## Tuning the lattice parameter a of Na2Te (antifluorite) through the pressure

At which pressure does the lattice parameter a of Na2Te (antifluorite) come to 7.030 Å, within 0.020 Å? This is determined here by calculations with PW91, carried out in GPAW. Runs can be performed at 0, 1.5, 3, 4.5 and 6 GPa, and at no settings in between.

We start at 0 GPa, where the calculation yields 7.327 Å.

At this point the result is too high. It is known that pressure usually shortens the lattice parameters. This points the search toward 3 GPa, where the value is 7.039 Å.

This meets the target of 7.030 Å within the tolerance, so the search stops after two runs.